Among 12 lanthanum-doped crystals, one with a change in volume per atom of 3.9 %, within 0.2 %, was sought. Candidates were calculated one after another with PET-OMat-S in UPET 0.3.1. The table below records the distance to the site's neighbours of each candidate, taken from earlier calculations.

```
candidate	crystal structure	defect	mean distance to neighbours (Å)
Ba2H3NO6	P-62m	La-doped, cell of 24 atoms	2.75
SrSi2	P4_132	La-doped, cell of 48 atoms	3.26
Ba5Al5Pb	P-6m2	La-doped, cell of 33 atoms	3.40
Ba2SiO4	Pnma	La-doped, cell of 28 atoms	2.36
BaSrNb2O6	Fm-3m	La-doped, cell of 40 atoms	2.87
Y	hcp	La-doped, cell of 36 atoms	3.63
ThTc2Si2	I4/mmm	La-doped, +1.6% biaxial strain in the (001) plane, cell of 25 atoms	3.32
MoN	P6_3/mmc	La-doped, cell of 32 atoms	2.41
Mg2ZrO4	Imma	La-doped, cell of 28 atoms	2.34
ZrHf2TiO8	I-4	La-doped, cell of 48 atoms	2.35
SrHfO3	I4/mcm	La-doped, cell of 30 atoms	2.69
YCuO2	R-3m	La-doped, cell of 28 atoms	2.42
```

Among lanthanum-doped crystals, a larger distance to the site's neighbours had mostly gone with a smaller change in volume per atom in earlier results. The search used this as a guide, within lanthanum-doped crystals only.

The first calculation, for La-doped Y, returned 0.4 %. Too low. A smaller distance to the site's neighbours was sought, and La-doped BaSrNb2O6, at 2.87 Å, gave 0.1 %. For La-doped BaSrNb2O6, the value went the wrong way despite the rule of thumb. The distance to the site's neighbours alone did not decide the outcome, and the search went on. Since the value fell short of the target, La-doped Mg2ZrO4 was chosen for its smaller distance to the site's neighbours of 2.34 Å. Its result was 4.0 %. The match was found here, after three runs.